**The mean nearest-neighbour distance of crystals that contain sodium: looking for a match**

Which of 12 crystals that contain sodium has a mean nearest-neighbour distance of 2.19 Å, within 0.03 Å? We calculate the mean nearest-neighbour distance with SevenNet-l3i5 in SevenNet 0.13.0, one candidate at a time. For every candidate, the mean atomic mass is known in advance and listed below.

| candidate | structure | mean atomic mass (u) |
|---|---|---|
| Na3CuO3 | P4_2/mnm | 25.79 |
| Na3AsSe4 | P-42_1c | 57.47 |
| NaLa2FeO6 | R-3 | 45.26 |
| NaAgSe | P4/nmm | 69.94 |
| NaLaTiSnO6 | P4/mmm | 42.45 |
| Na3Li2F5 | R-3m | 17.78 |
| BaNaLaTeO6 | F-43m | 52.28 |
| NaAg2 | cubic Laves | 79.58 |
| KNaMgF4 | I4mm | 23.20 |
| Na2LiN3O6 | Imm2 | 15.91 |
| NaMn2InSe4 | I-42m | 70.45 |
| KNaTa2O6 | Pmm2 | 52.00 |

Among crystals that contain sodium, a higher mean atomic mass usually goes with a larger mean nearest-neighbour distance, according to earlier results. This helps us decide which candidate to try next.

We begin with Na3CuO3, which gives 2.03 Å.

Too low. The next candidate should have a higher mean atomic mass, so we pick NaLa2FeO6, with 45.26 u, and get 2.03 Å.

We are too low, which points to a crystal with a higher mean atomic mass. With 52.28 u, BaNaLaTeO6 fits, and it gives 2.16 Å.

That makes this crystal the one we wanted, and the search is done.